## Search among crystals of space group I-4 that contain selenium for a specified band gap

Which of 10 crystals of space group I-4 that contain selenium has a band gap of 1.9 eV within 0.1 eV? To answer this, candidates were calculated one after another using SCAN as implemented in VASP. The crystal structures had previously been relaxed with r2SCAN.

The mean atomic mass of each candidate is already known and is listed below.

| candidate | mean atomic mass (u) |
|---|---|
| AlGaAg2Se4 | 78.5 |
| Ga2CdSe4 | 81.1 |
| MgHg4Te4Se | 141.6 |
| Zn4BeSe5 | 66.5 |
| Hg5Te4Se | 159.2 |
| ZnHg4Te4Se | 145.7 |
| Cd5Te4Se | 115.1 |
| BeCd4Se5 | 85.4 |
| Mg4BeSe5 | 50.1 |
| CdHg4Te4Se | 150.4 |

Earlier results for crystals of space group I-4 that contain selenium show that those with a higher mean atomic mass mostly have a smaller band gap, and this trend was used to guide the choice of candidates. The calculation for ZnHg4Te4Se, the first candidate, gives 0.0 eV. Being below the target, this result points to a lower mean atomic mass. Ga2CdSe4, with 81.1 u, was therefore calculated next and gives 1.8 eV. This crystal is therefore the one sought, and the search ends here.